Which share of In replaced by Al gives GaIn4As2P3 (Cm) a lattice parameter c of 16.5646 Å within 0.0600 Å? Runs with MACE-MPA-0 in MACE answer this. Runs are possible only at 0, 25, 50, 75 and 100 %.

At 25 %: 17.1734 Å. Too high. One run does not show which way to go, so a second run at 50 %: 16.8839 Å. A straight line through the last two runs reaches the target at about 78 %. The nearest available setting, 75 %, gives 16.5824 Å. The search is complete after three runs, as this result lies within tolerance.